Among 12 crystals that contain rubidium, I look for a longitudinal speed of sound of 2.669 km/s within 0.070 km/s. Each candidate is calculated in turn with PBEsol in Quantum ESPRESSO.

Earlier calculations give the volume per atom for each candidate, as summarised below.

| candidate | structure | volume per atom (Å³) |
|---|---|---|
| Rb4BrCl3 | Pm-3m | 36.365 |
| RbK3Br4 | Pm-3m | 36.234 |
| RbScS2 | R-3m | 23.460 |
| Rb2IBr | P4/mmm | 44.517 |
| Cs2RbCl3 | P-3m1 | 32.287 |
| RbAgBr2 | P4/mmm | 30.735 |
| Rb6TeSe2 | Immm | 44.432 |
| Rb4ICl3 | Pm-3m | 39.148 |
| CsRb3I4 | Pm-3m | 50.533 |
| RbLiS | P4/nmm | 22.820 |
| CsRbPdCl6 | F-43m | 27.931 |
| RbLaS2 | R-3m | 29.731 |

In earlier results for crystals that contain rubidium, candidates with a larger volume per atom mostly showed a lower longitudinal speed of sound. I choose the next candidate accordingly.

I start with RbK3Br4, whose longitudinal speed of sound comes out as 2.943 km/s. The result exceeds the target. I therefore choose Rb4ICl3, whose volume per atom is larger at 39.148 Å³, and obtain 2.789 km/s. The last two results, joined by a straight line, place the target at a volume per atom of roughly 41.419 Å³. I take Rb6TeSe2, whose volume per atom of 44.432 Å³ is closest, and obtain 2.635 km/s. This crystal matches the target of 2.669 km/s within the tolerance, so it is the one I was looking for. The search took three runs.